To find the thickness of a film with (0001) faces that brings the work function of Li3Ga2 (R-3m) to 2.76 eV (within 0.07 eV), a series of PBE calculations was run in GPAW. Only the following settings can be checked: 4.6, 9.2, 13.8 and 18.4 Å.

First, at 18.4 Å: 4.25 eV. The first run used the setting at one end of the range, and its value came out too high. Only settings on one side remain, so 9.2 Å is next. It gives 4.19 eV. Since the last step moved toward the target without reaching it, the next run is at 4.6 Å. Result: 2.79 eV. The result meets the target (2.76 eV) within tolerance. Search complete.